**Finding the biaxial strain in the (0001) plane that gives Al2Ga3In3As8 (P3m1) a wanted strain normal to the plane**

This section searches for the biaxial strain in the (0001) plane that brings the strain normal to the plane of Al2Ga3In3As8 (P3m1) to 0.605 %, within 0.100 %. All runs use PET-OMat-S in UPET 0.3.1. For this question, the available settings are -2.4, -1.2, +1.2 and +2.4 %, and we cannot compute any values in between.

The first run, at +2.4 %, gives -1.019 %. So far the result is too low. We know that a crystal that is stretched in a plane usually gets thinner across it. This points to -1.2 %, which yields 0.573 %. The search stops here, with two runs in total, because this value matches 0.605 % closely enough.